We want to find the biaxial strain in the (0001) plane at which SiGe7 (P3m1) has a density of 4.827 g/cm³, within 0.008 g/cm³. To find it, we use calculations with PBE, carried out in CP2K. Calculations are available only at the following settings: -1, -0.5, 0, +0.5 and +1 %.

The first run, at 0 %, gives 4.748 g/cm³. The value so far is too low. Since stretching a crystal usually lowers its density, the next setting should lie on the side this indicates, so we try -1 %. It gives 4.829 g/cm³. The search therefore ends after two runs, since the result is within the tolerance.